Aim: to find the biaxial strain in the (001) plane at which the density of TiO2 (C2/m) reaches 3.773 g/cm³, within 0.020 g/cm³. Method: Buckingham calculations in LAMMPS. Only the settings -3, -1.5, 0, +1.5 and +3 % are available for the calculations.

The first run is made at 0 % and gives 3.704 g/cm³.

The current result is too low. It is known that stretching a crystal usually lowers its density, so the search moves to -3 %, where the value is 3.862 g/cm³.

Drawing a straight line through the two latest results puts the target near -1.3 %, so the next run is at -1.5 %. It gives 3.785 g/cm³.

The result agrees with the target of 3.773 g/cm³ to within the tolerance, so the search is complete after three runs.